**Matching a target minimum direct gap within crystals that contain potassium**

Which of 9 crystals that contain potassium has a minimum direct gap of 0.6 eV, within 0.1 eV? Runs with RPBE in SIESTA test one candidate at a time. The crystal structures were relaxed beforehand with PBEsol, a different method.

The mean atomic mass is already known for each candidate:

```json
[
  {"candidate": "KLaZrTiO6 (F-43m)", "mean atomic mass (u)": 41.3},
  {"candidate": "K2GeF6 (P-3m1)", "mean atomic mass (u)": 29.4},
  {"candidate": "KAg2SbTe4 (I-42m)", "mean atomic mass (u)": 110.9},
  {"candidate": "KPd2O3 (R-3m)", "mean atomic mass (u)": 50.0},
  {"candidate": "KLaO2 (P6_3/mmc)", "mean atomic mass (u)": 52.5},
  {"candidate": "KBrO4 (I4_1/a)", "mean atomic mass (u)": 30.5},
  {"candidate": "KLaHfTiO6 (F-43m)", "mean atomic mass (u)": 50.0},
  {"candidate": "KNbO3 (P4mm)", "mean atomic mass (u)": 36.0},
  {"candidate": "KLaTiSnO6 (F-43m)", "mean atomic mass (u)": 44.1}
]
```

The choice uses a trend seen before in crystals that contain potassium. Crystals of this kind with a higher mean atomic mass mostly have a smaller minimum direct gap.

Start with KAg2SbTe4. The run gives 0.4 eV.

The last result is too low, so the search moves to a lower mean atomic mass. KPd2O3 (50.0 u) gives 0.6 eV.

The result is within the tolerance. This crystal is the answer. The search took two runs.